At what strain along [0001] under uniaxial stress does the transverse strain of FeB2 (P6/mmm) reach -0.312 %, to within 0.070 %? We answer this with calculations using PBEsol in VASP 6.6.1. Only the settings -2.4, -1.2, +1.2 and +2.4 % are open to calculation, so the search proceeds over this list alone.

At -2.4 %, the starting point, the result is 0.733 %.

So far the value is too high. Since a crystal that is stretched in one direction usually shrinks across it, the next setting should lie on the side that corrects this, and we therefore try +1.2 %, which gives -0.326 %.

That is close enough to -0.312 % to meet the tolerance, and the search is therefore finished.